# Selecting from crystals of space group C222 by effective electron mass

Which of the 12 crystals of space group C222 reaches an effective electron mass of 0.71 mₑ, within 0.03 mₑ? To answer this, r2SCAN calculations in VASP are run for one candidate at a time. Each candidate's band gap, known from earlier calculations, appears in the following table.

```
candidate     band gap (eV)
Ge3Sn9O16               1.8
Mg2ZnCd3Te6             1.8
ZnBe2F6                 6.6
MgCdHgTe3               1.0
ZrHf2SiO8               4.5
In6SbAsP4               0.5
Hf2GeO6                 5.0
ZnBe2Cl6                5.5
ZrHf2TiO8               3.5
Zr3HfS8                 0.7
ZnBe2Br6                4.3
Al4Cu2AsPSe4            1.2
```

For crystals of space group C222, earlier results point to a link: a larger band gap usually comes with a larger effective electron mass. The search uses this as a guide. First in line is ZnBe2Br6, whose effective electron mass is 0.47 mₑ. With the result too low, ZnBe2Cl6 is chosen for its larger band gap of 5.5 eV. It yields 0.69 mₑ. After two runs, ZnBe2Cl6 reaches 0.69 mₑ and so meets the target of 0.71 mₑ.